Selecting from crystals that contain nitrogen by band gap

Problem: which of the 11 crystals that contain nitrogen has a band gap of 1.07 eV, to within 0.07 eV? The band gap is calculated with SCAN in VASP, one candidate at a time. The geometries used here come from relaxations with PBEsol. Each candidate's mean atomic mass is already available and is listed here.

```
candidate          mean atomic mass (u)
InB2SbN2 (Cm)                        48
ZrHfTiN3 (P3m1)                      60
Sc3Ga2N5 (R-3m)                      34
Zn2SiSnN4 (Pc)                       42
ZnSiN2 (P3m1)                        30
GaIn3N4 (Cm)                         59
Si2PbN4 (Cc)                         46
Zr2HfCN2 (I4/mmm)                    67
ScGaN2 (Cm)                          36
ScAlGaN3 (I4mm)                      31
Ta5NbN3 (Cm)                        116
```

Among crystals that contain nitrogen, a higher mean atomic mass has mostly gone with a smaller band gap in earlier results, and we use this to choose.

1. First, ZrHfTiN3: 0.00 eV.
2. Too low, so ZnSiN2 is tried next, with its lower mean atomic mass of 30 u. Result: 1.06 eV.

The result agrees with the target of 1.07 eV within the tolerance, so this is the crystal sought.